Which of 15 crystals of three elements has a volume per atom of 19.44 Å³, within 0.90 Å³? We answer this by calculating the volume per atom with SevenNet-l3i5 in SevenNet, one candidate after the other. To guide the choice, here is the mean atomic mass of every candidate, known before the search.

| candidate | structure | mean atomic mass (u) |
|---|---|---|
| Ti2RuMo | P4/mmm | 73.19 |
| MgAl2O4 | I4/mmm | 20.32 |
| GaInO3 | P6_3/mmc | 46.51 |
| Lu3GaO6 | R-3 | 69.06 |
| Mg3Au8Pd | P-4m2 | 146.26 |
| TaCoSi | half-Heusler | 89.32 |
| TlSbTe2 | R-3m | 145.34 |
| GdInO3 | C2/m | 64.01 |
| Zr3HfS8 | P-43m | 59.05 |
| CdPbS2 | P3m1 | 95.93 |
| Sr3Si2As4 | C2/c | 68.75 |
| Ba4As2O | I4/mmm | 102.17 |
| Si5Ge6Sn | P3m1 | 57.91 |
| MgCdS2 | R-3m | 50.21 |
| Si3Ge3N8 | Pm | 29.59 |

In earlier results for crystals of three elements, the volume per atom has mostly been larger where the mean atomic mass is higher, so the mean atomic mass serves as a guide for picking candidates.

1. The search begins with CdPbS2, whose volume per atom is 30.86 Å³.
2. Too high, so we choose a lower mean atomic mass. The next candidate is MgCdS2 (50.21 u), which gives 19.49 Å³.

That settles it after two runs: this crystal is the one we were looking for.